We want to find the thickness of a film with (100) faces at which BaAl4 (I4/mmm) has a density of states near the Fermi level of 0.486 states/eV per atom, to within 0.010 states/eV per atom, using PBEsol in Quantum ESPRESSO 7.5. Because runs can only be done at 6.8, 9, 11.3 and 13.6 Å, the question has to be settled at one of these settings.

The search begins at 6.8 Å, where the value is 0.641 states/eV per atom. Since the extreme setting we began with gave a value that was too high, the search could only proceed in one direction. Running 11.3 Å next gave 0.434 states/eV per atom. The target now lies between the results at 6.8 Å and 11.3 Å, so the next run is at 9 Å, between the two. It gives 0.482 states/eV per atom. This meets the tolerance, and the search is finished.